### The volume per atom of MgCd4HgSe6 (Cm) as a function of share of Se replaced by S

At which share of Se replaced by S does MgCd4HgSe6 (Cm) reach a volume per atom of 26.08 Å³, within 0.20 Å³? We answer this with r2SCAN calculations in VASP 6.6.1. Runs can only be done at 0, 33.3, 50, 83.3 and 100 %.

The first run, at 0 %, gives 28.59 Å³.

Starting from an extreme setting left just one direction open once the first value proved too high. Next in line is 50 %, which yields 26.79 Å³.

Drawing a straight line through the last two points puts the target near 70 %. We run the closest available setting, 83.3 %, and get 25.65 Å³.

Since 26.08 Å³ falls between the results for the neighbouring settings 50 % and 83.3 %, and neither is within the tolerance, the search stops here. The nearer result is that of 83.3 %, 25.65 Å³. A straight line between the two reaches the target at roughly 71 %.

The following table gives each run in turn, from first to last.

| share replaced (%) | volume per atom (Å³) |
|---|---|
| 0 | 28.59 |
| 50 | 26.79 |
| 83.3 | 25.65 |